**Tuning the band gap of TaSbO5 (Pm) by biaxial strain in the (100) plane**

This entry tracks a search for the biaxial strain in the (100) plane that brings the band gap of TaSbO5 (Pm) to 1.60 eV, within 0.03 eV, using LDA calculations in Quantum ESPRESSO. Calculations are available only at the following settings: -1.6, -0.8, 0, +0.8 and +1.6 %.

The first run, at -1.6 %, gives 1.72 eV.

The first run sat at one end of the available settings and its value came out too high. That leaves only the settings on one side, so the next run uses 0 %, which gives 1.45 eV.

From the last two runs, a linear estimate places the target at about -0.89 %. At -0.8 %, the closest available setting, the result is 1.59 eV.

That is close enough to the target of 1.60 eV, and the search ends.